Al6Co2RhRu3 (Cmmm): setting the mean nearest-neighbour distance through the choice of biaxial strain in the (001) plane

I searched for the biaxial strain in the (001) plane that gives Al6Co2RhRu3 (Cmmm) a mean nearest-neighbour distance of 2.546 Å, accepting a deviation of 0.002 Å. All runs used PET-OMat-S with UPET 0.3.1. Calculations can only be run at the following settings: -0.8, 0, +0.8 and +1.6 %.

At -0.8 %, the calculation gives 2.535 Å.

Because stretching a crystal usually moves its atoms apart, and the current value is too low, the appropriate next step is +0.8 %. The run there gives 2.551 Å.

Drawing a straight line through the two most recent points puts the target near +0.30 %, so the next run is at 0 %, the closest setting available, and it yields 2.543 Å.

The target of 2.546 Å falls between the results obtained at the neighbouring settings 0 % and +0.8 %. Neither is within the tolerance, so no setting is found. The closest result is the one for 0 %, namely 2.543 Å. A linear estimate between the two points gives about +0.30 %.